LaSc2AlO6 (R3) and the pressure needed for a target density

This search asks which pressure gives LaSc2AlO6 (R3) a density of 5.109 g/cm³, to within 0.020 g/cm³. Each step is a MACE-MPA-0 calculation in MACE. We can compute the crystal only at 0, 3, 6, 9 and 12 GPa.

Starting at 0 GPa, we get 4.771 g/cm³.
The value so far is too low. Since pressure raises the density, the next run moves to 3 GPa, which gives 4.865 g/cm³.
Fitting a straight line to the last two runs, we expect the target at about 10.8 GPa. The run at 12 GPa, the nearest setting, returns 5.109 g/cm³.
That is within the tolerance, so the search stops here.